# Transverse strain of HfTaSi (Amm2) as a function of strain along [010] under uniaxial stress

At which strain along [010] under uniaxial stress does the transverse strain of HfTaSi (Amm2) come to -0.561 %, within 0.100 %? Calculations with PBE in VASP are used to answer this. The available settings are limited to -3, -1.5, +1.5 and +3 %.

The initial run is at -1.5 %. It gives 0.562 %.

The last result is too high. Given that a crystal that is stretched in one direction usually shrinks across it, the search moves to +1.5 %. This setting yields -0.587 %. This meets the target within the tolerance. The search ends after two runs.